At what biaxial strain in the (001) plane does the density of In5Ag3Au2Sn2 (Cm) come to 9.65 g/cm³, within 0.01 g/cm³? I answered this with PBEsol calculations in VASP 6.6.1. In practice, runs were possible at the following settings and no others: -1, 0, +1 and +2 %.

I started at 0 %, which gives 9.75 g/cm³. It is known that stretching a crystal usually lowers its density. As the result up to this point was too high, this pointed towards +1 %, which gave 9.71 g/cm³. A linear estimate from the last two runs puts the target at roughly +2.5 %, so the next run was at +2 %, the closest setting available. It gives 9.64 g/cm³. The result is within the tolerance of the target, so the search finished after three runs.